### Finding the shear strain between [1-100] and [11-20] that gives ZnS (P6_3mc) a desired minimum direct gap

Calculations with PBEsol in GPAW are used to determine the shear strain between [1-100] and [11-20] at which ZnS (P6_3mc) reaches a minimum direct gap of 1.99 eV, allowing a deviation of 0.01 eV. The calculations start from crystal structures that had already been relaxed with r2SCAN. Calculations are available only at 0, +2.25, +4.5 and +6.75 %, so the answer can be given only in terms of these settings.

Starting at +6.75 %, the first run returns 1.86 eV.

The opening run used a setting at the limit of the range, and its value turned out to be too low. This left only one side of the range open, so the search moved on to +2.25 %, where the value was 1.99 eV. The result is thus within the tolerance, which concludes the search after two runs.